**Which strain along [0001] under uniaxial stress brings BaSi2 (CdI2 type) to the wanted mean nearest-neighbour distance**

I searched for the strain along [0001] under uniaxial stress at which the mean nearest-neighbour distance of BaSi2 (CdI2 type) is 2.7006 Å, give or take 0.0007 Å, using WC in Quantum ESPRESSO. For the setting itself, the options are limited to -2.4, -1.2, 0, +1.2 and +2.4 %.

I started at 0 %, which gave 2.7025 Å.

With the current value too high, and given that stretching a crystal usually moves its atoms apart, the sensible next step was −1.2 %. It produced 2.6991 Å.

Neither of the adjacent settings −1.2 % and 0 % gets within the tolerance, although 2.7006 Å lies between what they give. The best of them is −1.2 %, with 2.6991 Å. By linear interpolation the target would be reached at about −0.7 %, which is not one of the available settings.